Screening films that contain cadmium for ionisation energy

Which of 12 films that contain cadmium has an ionisation energy of 8.71 eV, to within 0.20 eV? The ionisation energy is obtained candidate by candidate from HSE06@PBE calculations in GPAW 26.7.0. The geometries used here come from an earlier relaxation with LDA.

Earlier calculations give the band gap of each candidate, as listed in the following table.

```
candidate         crystal structure                     film  band gap (eV)
CdF2(110)                  fluorite                    5.6 Å            5.0
ZnCd2Sn3O9(0001)                  –  15 Å, Zn at the surface            3.2
MgCdO2(001)                       –   8 Å, Cd at the surface            1.5
Zn2CdSe3(11-20)                P3m1                    8.1 Å            2.7
MgCd3O4(10-10)                    –  12 Å, Mg at the surface            1.6
MgCdS2(11-20)                  P3m1                    8.1 Å            3.6
CdTe(10-10)                wurtzite                    7.9 Å            2.1
ZnCdSe2(11-20)                  R3m                    8.1 Å            2.6
Mg3Cd2O5(110)                     –   8 Å, Cd at the surface            2.4
SrCd2Sn3O9(0001)                  –  15 Å, Sr at the surface            3.2
MgCd2Sn3O9(0001)                  –  15 Å, Mg at the surface            3.3
CdO(110)                          –  14 Å, Cd at the surface            1.0
```

For films that contain cadmium, previous results show a higher ionisation energy in most cases where the band gap is larger. This relation directs the search.

1. The initial calculation, for CdO(110), yields 6.81 eV.
2. Since the result is too low, Mg3Cd2O5(110) is chosen next for its larger band gap (2.4 eV). Its calculation yields 6.47 eV.
3. Against the expected trend, Mg3Cd2O5(110) gives a result further from the target. The band gap is evidently not the only factor, and the search goes on. A result below the target calls for a crystal with a larger band gap. The next candidate, MgCdS2(11-20) (3.6 eV), gives 7.01 eV.
4. This is too low, so a crystal with a larger band gap is taken next: CdF2(110), whose band gap is 5.0 eV. It gives 8.74 eV.

This crystal thus meets the target of 8.71 eV within the tolerance and ends the search after four runs.